# Maximum zone-centre phonon frequency without LO shift of AlGa (P4/mmm) as a function of pressure

Calculations with PBE in GPAW 26.7.0 were used to determine the pressure at which the maximum zone-centre phonon frequency without LO shift of AlGa (P4/mmm) reaches 241 cm⁻¹, within 3 cm⁻¹. No settings other than 0, 2, 4, 6 and 8 GPa were considered in the calculations.

A first run is made at 0 GPa. It gives 235 cm⁻¹.

The extreme setting used first gave too low a value. Consequently, only the settings on one side were left to be tried, and the run with 2 GPa followed, yielding 249 cm⁻¹.

No setting met the tolerance. The target 241 cm⁻¹ lies between the results for the neighbouring settings 0 GPa and 2 GPa, but neither result falls within the tolerance. The closest result, 235 cm⁻¹, was obtained with 0 GPa. A linear interpolation between the two results reaches the target at about 0.9 GPa.